At which pressure does the lattice parameter b of Hf2GeSnO8 (Immm) come to 6.705 Å, within 0.008 Å? We answer this with MACE-MPA-0 calculations in MACE. Runs are available at 0, 2.5, 5, 7.5 and 10 GPa and at no other setting.

The first run, at 10 GPa, gives 6.583 Å. It is known that pressure usually shortens the lattice parameters. As the present result is too low, the search continues with 5 GPa and finds 6.648 Å. A straight line through the last two runs reaches the target at about 0.6 GPa. The nearest available setting, 0 GPa, gives 6.722 Å. Because 0 GPa and 5 GPa give values on either side of the target, we calculate at 2.5 GPa, between them. It gives 6.684 Å. The search ends without a suitable setting. The target of 6.705 Å lies between the results for 0 GPa and 2.5 GPa, which are neighbours, but neither falls within the tolerance. The closest is 0 GPa, with 6.722 Å, and a straight line between the two results reaches the target at about 1.1 GPa.